The search covers 11 crystals that contain molybdenum, and ends when a candidate with a shear modulus of 97 GPa, within 5 GPa, is found. Each PBEsol calculation is done in the unnamed code.

Earlier calculations give the following formation energy for the candidates:

```
candidate,structure,formation energy (eV/atom)
TaMo3C4,Pm-3m,-0.11
TaPt2Mo5,P-4m2,-0.19
Nb2Mo3N5,P-6m2,-0.82
MoP2,C2/m,-0.62
Ta3WMo2,P4/mmm,-0.16
WMoSi2Ge2,P4/mmm,-0.32
AlMo2B2,Cmmm,-0.50
TiMoN2,P6_3/mmc,-1.14
VMoN2,Imm2,-0.97
Mo3As2P,P-62c,-0.43
TiAl2Mo3C2,P3m1,-0.40
```

In earlier results for crystals that contain molybdenum, those with a higher formation energy have mostly had a lower shear modulus. This trend, which holds for crystals that contain molybdenum, is used to guide the choice. Ta3WMo2 is tried first and gives 82 GPa. Since this lies below the target, the next candidate is WMoSi2Ge2, with a lower formation energy of -0.32 eV/atom. It gives 170 GPa. The last two results, joined by a straight line, reach the target at a formation energy of approximately -0.19 eV/atom. The next candidate is therefore TaPt2Mo5 (-0.19 eV/atom), giving 99 GPa. This crystal is therefore the one that was looked for, and no further candidates need checking.